## Screening crystals of the Cu3Au type for a crystal with a given elastic constant C44

Target: an elastic constant C44 of 62 GPa, with a tolerance of 7 GPa. Candidates: 10 crystals of the Cu3Au type. Each is calculated in turn with PBEsol in GPAW.

We start from the mean nearest-neighbour distance of each candidate, known from earlier calculations:

```
candidate  mean nearest-neighbour distance (Å)
Mg3Al                                     3.08
NiMo3                                     2.71
PtMo3                                     2.77
VZn3                                      2.66
TaCo3                                     2.54
NiPt3                                     2.71
PdMo3                                     2.77
Pt3Pb                                     2.88
CaPb3                                     3.43
Mg3Bi                                     3.22
```

The choice is guided by earlier results for crystals of the Cu3Au type, where a larger mean nearest-neighbour distance mostly went along with a lower elastic constant C44.

1. The first candidate is PdMo3, with an elastic constant C44 of 167 GPa.
2. The last value is too high. A larger mean nearest-neighbour distance points to Mg3Bi, at 3.22 Å, which gives 21 GPa.
3. From the last two results, a linear estimate places the target at a mean nearest-neighbour distance of about 3.09 Å. Among the candidates left, Mg3Al with 3.08 Å is nearest. It gives 28 GPa.
4. That's too low, so next is a crystal with a smaller mean nearest-neighbour distance: Pt3Pb, at 2.88 Å. It gives 65 GPa.

This is the crystal we were looking for, so the search ends here.